At which biaxial strain in the (100) plane does the maximum zone-centre phonon frequency without LO shift of CaBr2 (Pnnm) reach 225.91 cm⁻¹, within 1.00 cm⁻¹? Calculations with vdW-DF-cx in SIESTA 5.4.2 answer this. Runs could be performed at -2.4, -1.2, 0, +1.2 and +2.4 % and at no other settings.

To begin with, a run at -2.4 % gives 230.21 cm⁻¹. With the first run placed at the extreme end of the range and its result too high, the search could only move in one direction. 0 % was therefore tried next, giving 215.11 cm⁻¹. A straight line through the last two runs reaches the target at about -1.7 %. The nearest available setting is -1.2 %, which gives 222.86 cm⁻¹. No setting met the target. The neighbouring settings -2.4 % and -1.2 % bracket the target of 225.91 cm⁻¹, but neither result falls within the tolerance. The closer of the two is -1.2 %, with 222.86 cm⁻¹, and a straight line between the two results reaches the target at about -1.7 %.

For reference, the following table gathers every run described above in the sequence in which it was made.

```
strain (%)  max. phonon at Γ, no LO shift (cm⁻¹)
-2.4                                      230.21
0                                         215.11
-1.2                                      222.86
```